Adjusting strain along [111] under uniaxial stress to set the transverse strain of WO3 (ReO3 type)

This search determines the strain along [111] under uniaxial stress that brings the transverse strain of WO3 (ReO3 type) to -0.812 %, within 0.090 %. Calculations use PBE and are performed in GPAW. Runs are available only at the following settings: -2.4, -1.2, +1.2 and +2.4 %.

At +1.2 %, the calculated value is -0.434 %.

Because a crystal that is stretched in one direction usually shrinks across it, and the value obtained so far is too high, the search moves to +2.4 %. This run gives -0.866 %.

The search is terminated: the tolerance is satisfied after two runs.